The aim is to find the biaxial strain in the (0001) plane for which V3BiSb (R-3m) has a volume per atom of 18.38 Å³, to within 0.02 Å³. Calculations with r2SCAN, carried out in VASP, serve this purpose. Only the settings -0.5, 0, +0.5 and +1 % are accessible to calculation.

At 0 %, the first run produces a value of 18.26 Å³. It is known that stretching a crystal usually gives it more volume. As the value at this stage is too low, the search proceeds to +1 %, which gives 18.49 Å³.

According to a linear estimate from the last two runs, the target lies at about +0.52 %. The calculation is carried out at +0.5 %, the nearest available setting, and produces 18.38 Å³. With this result the target of 18.38 Å³ is met within the tolerance, and the search is complete.